Searching among crystals of four elements for a chosen maximum zone-centre phonon frequency without LO shift

Here we search 11 crystals of four elements for a maximum zone-centre phonon frequency without LO shift of 334.34 cm⁻¹, allowing 10.00 cm⁻¹. The calculations use rVV10 in the unnamed plane-wave code and treat one candidate at a time.

The table below summarizes the mean nearest-neighbour distance of each candidate, taken from earlier calculations.

| candidate | structure | mean nearest-neighbour distance (Å) |
|---|---|---|
| CrMo3Se4S4 | P3m1 | 2.466 |
| NbSnSe2S2 | P-3m1 | 2.631 |
| GeBiSbS4 | R3m | 2.739 |
| GeBi3SbTe7 | P3m1 | 3.106 |
| GeSnBi4S8 | C2/m | 2.780 |
| ReWTeS3 | P2_1/m | 2.474 |
| GaAsP2Se6 | R3 | 2.389 |
| La2SeCl2F2 | R-3m | 2.714 |
| SnBiSbTe4 | R3m | 3.143 |
| RbKAl2Br8 | Cmmm | 2.726 |
| CoCuH4O4 | P-1 | 1.188 |

For crystals of four elements, earlier results suggest a simple trend: the mean nearest-neighbour distance and the maximum zone-centre phonon frequency without LO shift tend to move in opposite directions, so a larger mean nearest-neighbour distance mostly means a lower maximum zone-centre phonon frequency without LO shift. We let this trend guide the search.

Our starting candidate is CrMo3Se4S4. Its maximum zone-centre phonon frequency without LO shift turns out to be 435.21 cm⁻¹. That lies above the target, so we look for a larger mean nearest-neighbour distance. The choice is ReWTeS3, whose mean nearest-neighbour distance is 2.474 Å, and the result is 383.50 cm⁻¹. The result is above the target. We therefore choose a candidate with a larger mean nearest-neighbour distance, namely NbSnSe2S2 at 2.631 Å, and obtain 336.01 cm⁻¹. Since this falls within the tolerance, this crystal is the answer, found after three runs.